# Screening crystals of space group Imm2 that contain iridium for a given volume per atom

I went looking among 16 crystals of space group Imm2 that contain iridium for one with a volume per atom of 11.9 Å³ (tolerance 0.2 Å³), running VASP with PBEsol on one candidate after another. For guidance I used the known mean atomic mass of each candidate, given in this table.

| candidate | mean atomic mass (u) |
|---|---|
| NiPdIrSi6 | 58 |
| IrRu3 | 124 |
| NiIrRuSi6 | 58 |
| Ir3Ru | 169 |
| CoNiIrSi6 | 53 |
| NbRhIr2O8 | 59 |
| Fe2Ni4Ir3 | 103 |
| NbFeIr2O8 | 55 |
| NbIr2RuO8 | 59 |
| PtIr3 | 193 |
| CoAgIr | 120 |
| NiIr5Si3Ge3 | 110 |
| VIr4W3 | 171 |
| CuIrF8 | 41 |
| NbVIr2O8 | 55 |
| La2AuIrSi2 | 121 |

Among crystals of space group Imm2 that contain iridium, a higher mean atomic mass has mostly gone with a larger volume per atom in earlier results. I let that steer which candidate to try.

The first crystal I calculated was NbIr2RuO8, which gave 10.9 Å³.

As the last result was too low, the search moved to a higher mean atomic mass and took Fe2Ni4Ir3 (103 u), giving 11.9 Å³.

So this one fits, and I did not need to look further.